At what biaxial strain in the (0001) plane does ZnAlInO4 (R3m) reach a density of 5.42 g/cm³, to within 0.01 g/cm³? Calculations with PBE in VASP can settle this. You can't pick an arbitrary value here. Runs are possible only at -1, 0, +1 and +2 %.

At 0 % the result is 5.54 g/cm³.
At this point the result is too high. The physics helps here: stretching a crystal usually lowers its density. So +2 % is the sensible next step, and it returns 5.42 g/cm³.
That meets the target within the tolerance, and the search ends here.